**Searching crystals that contain aluminium for a target band gap**

Target: a band gap of 1.33 eV, within 0.10 eV. The candidates are 10 crystals that contain aluminium. Their band gap is calculated one by one with OFR2 in VASP. Earlier calculations supply the mean nearest-neighbour distance. The table gives it for every candidate.

| candidate | structure | mean nearest-neighbour distance (Å) |
|---|---|---|
| Li2AlPd | F-43m | 2.622 |
| Al4Sb3As | Pm-3m | 2.800 |
| Ba2NbAlO6 | Fm-3m | 2.137 |
| ZrAlAu | half-Heusler | 2.709 |
| AlCdAsSe | R3m | 2.474 |
| Ta2Al3 | I4/mmm | 2.802 |
| Ba2Al3FeO8 | P3 | 1.910 |
| Zr3Al3PdRh2 | P-62m | 2.654 |
| NbAl3 | Cu3Au type | 2.799 |
| Sr2NbAlO6 | Fm-3m | 2.083 |

Earlier results for crystals that contain aluminium show a trend. Those with a larger mean nearest-neighbour distance mostly have a smaller band gap. This guides the choice. The rule applies only to crystals that contain aluminium.

A first calculation for Zr3Al3PdRh2 gives 0.00 eV. This lies below the target. The search moves to a smaller mean nearest-neighbour distance. The candidate is AlCdAsSe (2.474 Å), and it gives 1.32 eV. This is the crystal sought. The search is complete.